**Finding the pressure that gives CuS (P4_2/mmc) the wanted mean nearest-neighbour distance**

For CuS (P4_2/mmc) we search for the pressure that gives a mean nearest-neighbour distance of 2.191 Å within 0.006 Å. Each run is a PBE calculation in VASP. Runs are possible only at 0, 5, 10 and 20 GPa.

A first calculation at 0 GPa yields 2.305 Å. The current result is too high. It helps to recall that pressure usually brings the atoms closer together. Following that, we moved to 5 GPa, with a result of 2.264 Å. Fitting a straight line to the last two runs gives an estimate of about 13.9 GPa. We take 10 GPa, as close as we can get, and obtain 2.233 Å. A linear estimate from the last two runs points to about 16.8 GPa. We run at the closest available setting, 20 GPa, and get 2.187 Å. The result lies within the tolerance, and we stop the search at this point.

All runs from the steps above are gathered here in order of execution.

```
pressure (GPa),mean nearest-neighbour distance (Å)
0,2.305
5,2.264
10,2.233
20,2.187
```